**What biaxial strain in its plane brings SnSe (single layer) to the wanted mean nearest-neighbour distance**

The task is to find the biaxial strain in its plane at which SnSe (single layer) has a mean nearest-neighbour distance of 2.7321 Å, to within 0.0006 Å. The mean nearest-neighbour distance is calculated with PBE in CP2K 2026.2. Only the settings -2, -1, 0, +1 and +2 % are available for the runs, so the answer has to be one of these.

At 0 %, the first calculation gives 2.7352 Å. Since the result is too high and one point alone does not give a direction, a second run follows at -1 %. The result is 2.7393 Å.

The linear estimate from the last two runs is about +0.8 %. The closest setting we can use is +1 %, and there the result is 2.7322 Å. This meets the target of 2.7321 Å within the tolerance, and the search ends.